The task is to find the biaxial strain in the (100) plane at which the minimum direct gap of SiO2 (I4_1/amd) reaches 6.87 eV, within 0.06 eV. This is determined by calculations with TPSS in Quantum ESPRESSO. The crystal structures had been relaxed with PBEsol before these calculations. Settings other than 0, +1.5, +3 and +4.5 % cannot be run.

The first run, at 0 %, gives 7.25 eV. Run 1 was made at an extreme setting. Its result exceeds the target, which leaves the settings on one side as the only candidates. +3 % follows and yields 6.41 eV.

A straight line through the last two runs reaches the target at about +1.4 %. The nearest available setting is +1.5 %, which gives 6.83 eV. The result is within the tolerance, so no further runs are needed. Total: three runs.

For reference, the runs are tabulated below in the order in which they were carried out.

| strain (%) | minimum direct gap (eV) |
|---|---|
| 0 | 7.25 |
| 3 | 6.41 |
| 1.5 | 6.83 |